The question is at which strain along [010] under uniaxial stress the volume per atom of Al5GaAs6 (Pmm2) reaches 23.00 Å³, within 0.02 Å³. We answer it with PBEsol calculations in VASP 6.6.1. In this protocol, the allowed settings are fixed to -1, 0, +1 and +2 %. Intermediate settings cannot be run.

We start at 0 % and obtain 22.89 Å³.

Known from physics: stretching a crystal usually gives it more volume. With the current value too low, the search moves to +1 % and obtains 23.00 Å³. The target is reached within the tolerance after two runs, and the search is complete.